Finding the strain along [010] under uniaxial stress that gives ScB7N8 (Cm) a set volume per atom

Question: at which strain along [010] under uniaxial stress does the volume per atom of ScB7N8 (Cm) reach 9.198 Å³, within 0.007 Å³? Answered with GFN1-xTB calculations in tblite. Runs are limited to 0, +1, +2 and +3 %.

First run at 0 %: 9.070 Å³.

The last result is too low, and stretching a crystal usually gives it more volume. The next run therefore uses +2 % and gives 9.160 Å³.

Drawing a straight line through the last two results gives about +2.8 %. +3 % is the nearest setting and yields 9.203 Å³.

That lies close enough to the target of 9.198 Å³, and the search stops here after three runs.